Here the aim was an effective electron mass of 0.61 mₑ, within 0.06 mₑ, among 8 crystals of four elements. Each candidate was calculated in turn at the PBE level in GPAW 26.7.0.

As a starting point, the following table gives the band gap of each candidate from earlier calculations.

```
candidate          band gap (eV)
ZnCd3TeSe3 (R3m)             0.5
GaTlTeSe (Amm2)              0.5
ZrHfSi2O8 (Cmm2)             2.9
CaSiGe2S5 (Cm)               0.5
ScAlGa2As4 (Pc)              0.7
Hf2SiSnO8 (P2)               3.6
AlInCu2O4 (P-31m)            0.9
Cd6TeSeS4 (C222)             0.7
```

Earlier results for crystals of four elements show that those with a larger band gap mostly have a larger effective electron mass, and this trend guided the choice of candidates. Starting with Cd6TeSeS4, we obtain an effective electron mass of 0.09 mₑ. Being too low, the value calls for a larger band gap. For AlInCu2O4, with 0.9 eV, the result is 0.53 mₑ. Next, ZrHfSi2O8 was chosen for its larger band gap of 2.9 eV, since the previous value was too low. It yields 1.99 mₑ. With the results in hand and the search rule applied, the wanted crystal is expected to have a band gap between 0.9 eV and 2.9 eV. Among the candidates not yet tried, none lies in that range, and the search therefore ends here. The closest value was found for AlInCu2O4, namely 0.53 mₑ.